We look for a crystal with a density of 9.456 g/cm³, allowing 0.100 g/cm³, among 11 crystals of the CsCl type that contain rhodium. One candidate at a time is calculated with PET-OMat-S in UPET 0.3.1. The following table gives the known mean atomic mass of every candidate.

```
candidate  mean atomic mass (u)
ZnRh                         84
AlRh                         65
YRh                          96
RhGe                         88
RhW                         143
FeRh                         79
VRh                          77
ZrRh                         97
ScRh                         74
TiRh                         75
CoRh                         81
```

Earlier data on crystals of the CsCl type that contain rhodium show a tendency that helps here. Those with a higher mean atomic mass mostly also have a higher density, and the next candidate is chosen accordingly.

The first candidate is ScRh, with a density of 7.271 g/cm³. That is too low, so the next candidate has a higher mean atomic mass: YRh, with 96 u. It gives 7.880 g/cm³. Because this is too low, we try ZrRh, which has a higher mean atomic mass (97 u), and obtain 9.016 g/cm³. Since the result lies below the target, we turn to a crystal with a higher mean atomic mass. This is RhW, at 143 u, and it gives 15.493 g/cm³. The search stops here without a result. Applied to the results so far, the rule used in this search narrows the mean atomic mass of the wanted crystal to the interval from 97 u to 143 u. No untried candidate lies in that interval. The closest computed value is 9.016 g/cm³, which is that of ZrRh.